# Finding the biaxial strain in the (0001) plane that gives GaSe (R3m) the wanted band gap

Task: find the biaxial strain in the (0001) plane at which the band gap of GaSe (R3m) reaches 0.352 eV, within 0.030 eV. Each trial is a PBE+D3(BJ) calculation in the unnamed code. Keep in mind that calculations are possible at 0, +1, +2 and +3 % only.

The search begins at 0 %, which gives 0.804 eV. Since the starting setting was an extreme one and its result came out too high, the search can only move in one direction. Trying +2 % gives 0.350 eV. Since this is within the tolerance, no further runs are needed. In total the search took two runs.